**Picking out one of the crystals of space group Ima2 by its volume per atom**

We search 15 crystals of space group Ima2 for a volume per atom of 38.409 Å³, within 1.000 Å³, calculating one candidate at a time with PBE in VASP 6.6.1.

The mean atomic mass is known for all candidates. The table collects it.

| candidate | mean atomic mass (u) |
|---|---|
| Al2SbP | 52 |
| GaAlSb2 | 85 |
| CdZnS2 | 60 |
| BaNa2Si4 | 42 |
| GaAlP2 | 40 |
| GaAlN2 | 31 |
| BaSrI2O | 99 |
| NbFeGe | 74 |
| AlGaBiP | 84 |
| Ga2SbP | 73 |
| SiO2 | 20 |
| GaAlAs2 | 62 |
| In2TeS | 97 |
| Ba2ZnBiSb | 134 |
| MnB12AsC | 18 |

Earlier results on crystals of space group Ima2 point to a trend: where the mean atomic mass is higher, the volume per atom is mostly larger. This trend guides the choice.

1. We begin the search with CdZnS2 and obtain 23.023 Å³.
2. The result falls short, so we pick Ba2ZnBiSb, whose mean atomic mass is higher at 134 u. We obtain 37.795 Å³.

So this is the crystal we want. The search takes two runs in total.